**Selecting one of the crystals with the fluorite structure by its elastic constant C12**

Out of 8 crystals with the fluorite structure, I want one whose elastic constant C12 comes to 145.6 GPa within 3.0 GPa. The calculations use SevenNet-0 in SevenNet 0.13.0, and I do them for one candidate at a time.

Earlier calculations give the formation energy for each candidate, as follows.

| candidate | formation energy (eV/atom) |
|---|---|
| TiO2 | -2.878 |
| SnO2 | -1.451 |
| HfO2 | -3.509 |
| NiSi2 | -0.375 |
| CdF2 | -2.157 |
| CaF2 | -3.902 |
| ZrO2 | -3.310 |
| CoNi2 | 0.546 |

For crystals with the fluorite structure, earlier results link a higher formation energy to a higher elastic constant C12 in most cases. That guided which candidate I took.

I began with NiSi2. Its elastic constant C12 comes out as 139.5 GPa. Below the target, so next comes CoNi2, whose formation energy is higher at 0.546 eV/atom. It gives 144.2 GPa. The result meets the target value 145.6 GPa, so this is the crystal I was looking for.